# Worked example: finding the share of In replaced by Al at which In5Sb2As3 (Cm) reaches a chosen lattice parameter b

In this exercise we ask at which share of In replaced by Al the lattice parameter b of In5Sb2As3 (Cm) reaches 4.164 Å, within 0.010 Å. We answer it with PBEsol+D3(BJ) calculations in SIESTA 5.4.2. Only the settings 0, 20, 60, 80 and 100 % are open to us, so we work with these.

As a starting point we take 20 %, which gives 4.357 Å. Since the result is too high and one point says nothing about the trend, we also try 80 %. This gives 4.198 Å. Using a linear estimate through the last two points gives about 93 %. The nearest setting is 100 %, and there the value is 4.145 Å. Here the search runs out of settings. Between the neighbours 80 % and 100 % the result passes through 4.164 Å, but neither lands within the tolerance. We report 100 % as the closest, with 4.145 Å, and note that a straight line between the two results meets the target at about 93 %.